# Picking a candidate from crystals of space group R3m by minimum optical phonon frequency

Among 12 crystals of space group R3m, we want one whose minimum optical phonon frequency is 88 cm⁻¹, within 8 cm⁻¹. The minimum optical phonon frequency is calculated for each candidate in turn, with PET-OMAD-S in UPET 0.3.1. The mean nearest-neighbour distance for each candidate is already known from earlier calculations:

```
candidate    mean nearest-neighbour distance (Å)
In3BP4                                    2.3278
TiTaSiC                                   2.2716
Hg5Se4S                                   2.6197
NiS                                       2.2131
NbVCO                                     2.0930
GaIn4SbAs4                                2.6023
B2PN                                      1.6798
Si7C3                                     1.9790
HgSnAsN                                   2.3337
TaNb2WC4                                  2.1937
Zr3HfC3N                                  2.2960
Al5B2Sb2As5                               2.3473
```

Within crystals of space group R3m, the minimum optical phonon frequency is mostly lower when the mean nearest-neighbour distance is larger, based on earlier results. We lean on that here.

The first candidate is NbVCO, and its minimum optical phonon frequency comes out at 212 cm⁻¹.

Above target, so on to Al5B2Sb2As5, where the mean nearest-neighbour distance is larger (2.3473 Å). It gives 36 cm⁻¹.

Linear estimate from the last two results: a mean nearest-neighbour distance of about 2.2722 Å. Among the candidates left, TiTaSiC is closest (2.2716 Å) and gives 149 cm⁻¹.

From the last two runs, a linear estimate suggests a mean nearest-neighbour distance near 2.3125 Å. In3BP4 is closest among the rest at 2.3278 Å, and it comes out at 42 cm⁻¹.

Too low. Next is Zr3HfC3N, whose mean nearest-neighbour distance is smaller at 2.2960 Å, and it gives 111 cm⁻¹.

Closing note on this search. The results so far, read together with the guiding rule, put the mean nearest-neighbour distance of the wanted crystal between 2.2960 Å and 2.3278 Å. Among the candidates not yet tried, none has a mean nearest-neighbour distance in that range. Nearest so far: 111 cm⁻¹, for Zr3HfC3N.